Finding the biaxial strain in the (0001) plane that gives SnC (P6_3mc) the wanted minimum direct gap

This memo describes a search for the biaxial strain in the (0001) plane at which SnC (P6_3mc) has a minimum direct gap of 0.860 eV, within 0.020 eV. Each run is a calculation with LDA in SIESTA. The structures used here come from an earlier relaxation with r2SCAN. The available settings are limited to 0, +1, +2 and +3 %, and no runs are possible between or beyond them.

We start at +3 %, which gives 0.702 eV. The starting setting sat at the edge of what is available, and the value it produced is too low. That leaves only settings on one side. Running +1 % next gives 1.035 eV. A linear estimate from the last two runs puts the target at about +2.1 %. We run the nearest available setting, +2 %, and get 0.868 eV. That result is close enough to 0.860 eV, and the search stops.